Which of 14 crystals that contain tin has a formation energy of -0.32 eV/atom, within 0.02 eV/atom? Candidates were calculated one after another with vdW-DF-cx in VASP 6.6.1. The table below lists the known mean atomic mass of each candidate.

```
candidate          mean atomic mass (u)
Cu2AgSn (P-6m2)                   88.42
Pd2SnBi (P-6m2)                  135.13
BaMn2Sn2 (I4/mmm)                 96.93
Cu4AuSn (F-43m)                   94.98
Cu4AgSn (F-43m)                   80.13
Cu4PdSn (F-43m)                   79.89
Si3Ge5Sn2 (Imm2)                  68.48
SiSn (R-3m)                       73.40
AgPd2Sn (P-6m2)                  109.86
SnTe (rock salt)                 123.16
Sn2PbP2 (P-4m2)                  101.31
SnSb (CsCl type)                 120.23
SiSn (CsCl type)                  73.40
SnSb (P6/mmm)                    120.23
```

The choice of the next candidate was based on earlier results for crystals that contain tin, in which a higher mean atomic mass mostly accompanies a lower formation energy.

We began with AgPd2Sn, whose formation energy comes out as -0.15 eV/atom. With the value above the target, we turned to SnTe, whose mean atomic mass is higher at 123.16 u, giving -0.32 eV/atom. No other candidates were needed, because this crystal meets the target of -0.32 eV/atom within the tolerance.